The question is which of the 8 crystals that contain phosphorus reaches a net spin moment per atom of 1.01 μB within 0.02 μB. Each candidate gets its own calculation with LAK in VASP. The structures were not relaxed with the method used here. They were relaxed with PBE first. The candidates and their densities of states near the Fermi level from earlier calculations are listed in the table.

```
candidate  structure  DOS within 0.2 eV of the Fermi level (states/eV per atom)
Fe2BiP         P-6m2                                                        0.7
Mn2AlP          P2_1                                                        0.4
Mn2P           P-62m                                                        0.7
KMnP          P4/nmm                                                        0.6
Mn2AsP        Pmc2_1                                                        0.6
FePtP          P-62m                                                        0.3
MnNiP          P-62m                                                        0.5
MnP        NiAs type                                                        0.5
```

In crystals that contain phosphorus, density of states near the Fermi level and net spin moment per atom mostly rise together, according to earlier results. So a higher density of states near the Fermi level points to a larger net spin moment per atom. This guides the choice.

The first candidate is MnP. Its net spin moment per atom comes out at 1.41 μB. That is too high. The next candidate has a lower density of states near the Fermi level. It is FePtP, at 0.3 states/eV per atom, and it gives 1.00 μB. FePtP gives 1.00 μB, which meets the target of 1.01 μB. The search needed two runs.